Controlling the minimum optical phonon frequency of CuBSe2 (I-42d) with the biaxial strain in the (100) plane: a worked exercise

Problem: at which biaxial strain in the (100) plane does the minimum optical phonon frequency of CuBSe2 (I-42d) reach 78 cm⁻¹, within 1 cm⁻¹? We answer this with calculations using HISS+SOC in the unnamed plane-wave code. The calculations are limited to the settings -4.5, -3, -1.5 and 0 %.

We begin at 0 %. The result is 80 cm⁻¹.
The first setting lies at the end of the range. Its value is too high. So the search continues on the one side that is left, with -3 %. This gives 73 cm⁻¹.
We draw a straight line through the last two results. It meets the target near -0.9 %. We run at -1.5 %, the closest setting, and get 77 cm⁻¹.
At -1.5 % we obtain 77 cm⁻¹. This lies within the tolerance, so the answer is -1.5 %. The search used three runs.

All runs from this exercise are collected in the following table. The order is the order of calculation.

```
strain (%)  min. optical phonon at Γ (cm⁻¹)
0                                        80
-3                                       73
-1.5                                     77
```